### A search among crystals of space group Cm for a given effective hole mass

We search 9 crystals of space group Cm for an effective hole mass of 0.41 mₑ. The tolerance is 0.02 mₑ. Candidates are calculated one after the other with LAK in VASP. Before these calculations, all structures had been relaxed with r2SCAN. The minimum direct gap of the candidates, from earlier calculations, is listed below.

| candidate | minimum direct gap (eV) |
|---|---|
| Zn2Cd3HgTe6 | 0.9 |
| Si7SnC8 | 2.4 |
| GaAlN2 | 3.9 |
| Si4Ge5Sn | 1.0 |
| Zn2Cd3HgS6 | 1.7 |
| AlGaSbAs | 0.5 |
| GaAlSb2 | 0.9 |
| Si13Ge | 1.3 |
| Zn2Cd3HgSe6 | 1.1 |

Earlier results for crystals of space group Cm show that a larger minimum direct gap mostly goes with a larger effective hole mass. This guides the choice. The first candidate is GaAlSb2. Its effective hole mass comes out at 0.17 mₑ. Since this is too low, a crystal with a larger minimum direct gap is taken next: Si7SnC8, with a minimum direct gap of 2.4 eV, which gives 0.72 mₑ. A linear estimate from the last two results points to a minimum direct gap near 1.6 eV. The closest remaining candidate is Zn2Cd3HgS6 (1.7 eV). Its result is 0.47 mₑ. A straight line through the last two results puts the target at a minimum direct gap of about 1.5 eV. Of the remaining candidates, Si13Ge comes nearest, at 1.3 eV. It gives 0.23 mₑ. The search ended without a match. The results so far and the search rule place the wanted minimum direct gap between 1.3 eV and 1.7 eV. No untried candidate falls in that range. The closest result was that of Zn2Cd3HgS6, at 0.47 mₑ.